**The maximum gap near the Fermi level of SiGe2 (I-4m2) as a function of share of Ge replaced by Sb: locating a target value**

This protocol describes a search for the share of Ge replaced by Sb at which the maximum gap near the Fermi level of SiGe2 (I-4m2) equals 0.93 eV within 0.01 eV. All runs use mBJ in VASP 6.6.1. We took the crystal structures from an earlier relaxation with r2SCAN. Each run must use one of the settings 0, 5, 12.5 and 25 %. Other settings are not available.

At 0 %, the first calculation gives 1.12 eV. Because the opening run was made at an extreme setting and already gave a value that is too high, the search can only move in one direction. We continue with 12.5 %, which yields 0.92 eV. The result is within the tolerance, which completes the search. In total we made two runs. Between the runs, an interpolation puts the exact target of 0.93 eV near 11.88 %.